Among 11 crystals that contain cadmium, a crystal with a band gap of 1.54 eV, within 0.09 eV, was sought. Candidates were calculated one after another with PW91 in VASP. The crystal structures had been relaxed beforehand with PBEsol.

The known values of mean atomic mass for the candidates were:

| candidate | mean atomic mass (u) |
|---|---|
| Mg2Cd3Te5 (Imm2) | 102 |
| CaCd2BiAs (P3m1) | 110 |
| Cd4SiS6 (Cc) | 61 |
| HfCdO3 (C2/m) | 68 |
| Zn5CdTe5S (P3m1) | 92 |
| CdCuSeS (R3m) | 72 |
| ZnCdSeS (R3m) | 72 |
| CdAs (Pbca) | 94 |
| Cd5Te4Se (R3m) | 115 |
| CdPtF6 (R-3) | 53 |
| HfCd2SnO6 (Cm) | 62 |

Since earlier results for crystals that contain cadmium had mostly paired a higher mean atomic mass with a smaller band gap, this relation was used to pick the next candidate.

First, Zn5CdTe5S was calculated, giving 0.32 eV. The value lay below the target. HfCd2SnO6, with a lower mean atomic mass of 62 u, was calculated next and gave 1.59 eV. The result matched the target of 1.54 eV within the tolerance, so this crystal was the one sought.